The lattice parameter c of LaYSc2O6 (R32) should come to 13.655 Å, within 0.020 Å. I searched for the pressure that does this, using SevenNet-0 in SevenNet 0.13.0. The calculations can only be done at 0, 2, 4 and 8 GPa, so those are the values to pick from.

The first run, at 0 GPa, gave 13.873 Å.

The value so far is too high. We know that pressure usually shortens the lattice parameters. So I tried 2 GPa next. It gives 13.770 Å.

A straight line through the two latest results hits the target near 4.2 GPa. The nearest setting is 4 GPa, and there the result was 13.668 Å.

This lies within the tolerance of the target. The search took three runs.